For LiSnNO (Pca2_1), the share of Sn replaced by Ge is varied until the mean nearest-neighbour distance comes within 0.008 Å of 1.887 Å. All runs use MACE-MPA-0 in MACE. The settings that can be computed are 0, 25, 50, 75 and 100 %.

First run: 1.995 Å at 0 %. The first run sat at the edge of the available settings. It came out too high. Settings on only one side are left to try. The run with 25 % gives 1.927 Å. A linear estimate from the last two runs puts the target near 40 %. The run is made at 50 %, the closest available setting. The result is 1.882 Å. This lies close enough to the target of 1.887 Å. The search stops after three runs.